Among 12 crystals of space group P3m1 that contain sulfur, we seek a band gap of 2.15 eV, within 0.09 eV. Each trial is one revTPSS calculation in VASP. The geometries come from an earlier relaxation with another method, PBEsol.

Known beforehand is the mean atomic mass of every candidate:

```
candidate  mean atomic mass (u)
Cd6TeS5                      80
MgCdS2                       50
Cd2SeS                       84
Zn2SeS                       60
Hg2SeS                      128
ZnCd5S6                      68
MgCd2SeS2                    65
ZnHgS2                       83
CdZnS2                       60
ZnS                          49
MgZn2SeS2                    50
MgPb2SeS2                    97
```

Guide: in earlier results for crystals of space group P3m1 that contain sulfur, the band gap is mostly smaller where the mean atomic mass is higher.

We start with Cd6TeS5: 0.00 eV. Too low, so the next pick has a lower mean atomic mass: ZnS, 49 u, giving 2.37 eV. Too high, so the next pick has a higher mean atomic mass: Zn2SeS, 60 u, giving 1.77 eV. To bring the value up, we choose a lower mean atomic mass. MgCdS2 has 50 u and gives 2.17 eV. This is the one looked for. It agrees with 2.15 eV within the tolerance.